## Candidates from silicon vacancies in crystals that contain silicon with a required defect formation energy

Among 10 silicon vacancies in crystals that contain silicon, one with a defect formation energy of 3.04 eV (tolerance 0.40 eV) is sought. Candidates are calculated one after the other with PBEsol in VASP.

Earlier calculations provide the outward shift of the neighbours for every candidate, as summarised below.

```
candidate   crystal structure                                                               defect  mean outward shift of neighbours (Å)
Ti2SiGe                  Pmmm                                         Si vacancy, cell of 31 atoms                                 -0.02
Ni3Si                  P4/mmm  Si vacancy, +2% biaxial strain in the (001) plane, cell of 31 atoms                                  0.01
Si3Ge2C5                  R3m                           Si vacancy (site 1 of 3), cell of 39 atoms                                  0.18
Si7SnC8                    Cm                           Si vacancy (site 1 of 7), cell of 31 atoms                                  0.19
Ti2TaNbSi8                 Cm                           Si vacancy (site 5 of 6), cell of 23 atoms                                 -0.07
Zn2SiGeN4                  Pc                                         Si vacancy, cell of 31 atoms                                  0.22
Si4SeN4O                   Cm                           Si vacancy (4-fold site), cell of 29 atoms                                  0.14
MgCuSi                  P-62m                 Si vacancy (next to 6 Cu and 3 Mg), cell of 26 atoms                                 -0.09
SiC                       R3m                           Si vacancy (site 1 of 5), cell of 39 atoms                                  0.26
HfTi2NbSi8                 Pm                           Si vacancy (site 1 of 8), cell of 23 atoms                                 -0.07
```

The choice of candidates is guided by earlier results for silicon vacancies in crystals that contain silicon, in which a larger outward shift of the neighbours mostly came with a higher defect formation energy. A first calculation, for the Si vacancy in Si4SeN4O, yields 12.44 eV. To bring the value down, we go to a smaller outward shift of the neighbours. The candidate the Si vacancy in MgCuSi, at -0.09 Å, gives 0.44 eV. A straight line through the last two results places the target at an outward shift of the neighbours of about -0.04 Å. The closest remaining candidate is the Si vacancy in Ti2SiGe (-0.02 Å), which gives 2.10 eV. From a linear estimate through the last two results, the target lies near an outward shift of the neighbours of 0.02 Å. The closest remaining candidate is the Si vacancy in Ni3Si, at 0.01 Å, which gives 4.11 eV. According to the search rule and the results of the four runs made so far, the wanted outward shift of the neighbours lies between -0.02 Å and 0.01 Å. None of the crystals not yet tried lies in that range. The search therefore ends without a match, the closest result being that of the Si vacancy in Ti2SiGe at 2.10 eV.